# Target mean nearest-neighbour distance for BaPd2Sb2 (P4/mmm): search over biaxial strain in the (001) plane

This search targets a mean nearest-neighbour distance of 2.9415 Å, within 0.0030 Å, for BaPd2Sb2 (P4/mmm), varying the biaxial strain in the (001) plane. All runs use PBEsol in CP2K. Calculations are available only at the following settings: -2, -1, 0, +1 and +2 %.

Run 1 is made at 0 % and gives 2.9113 Å.

It is known that stretching a crystal usually moves its atoms apart. As the value was too low, the search moved to +2 %, and the result was 2.9401 Å.

The deviation from the target is within the tolerance. The search therefore ends.